Finding the biaxial strain in the (010) plane that sets the band gap of AlInB2N4 (Pm)

We wish to know the biaxial strain in the (010) plane at which the band gap of AlInB2N4 (Pm) comes to 1.90 eV, give or take 0.04 eV. Calculations with HSE06@PBE, carried out in GPAW, will settle the question. Before these calculations were made, each structure was relaxed using r2SCAN. It should be borne in mind that the computations are limited to 0, +1, +2 and +3 %.

The opening run is made at 0 %, and it returns 2.17 eV. The opening run, at an extreme setting, gave too high a value. That leaves settings on a single side. Next is +1 %, with a result of 1.92 eV. This is within the tolerance, so the search stops here.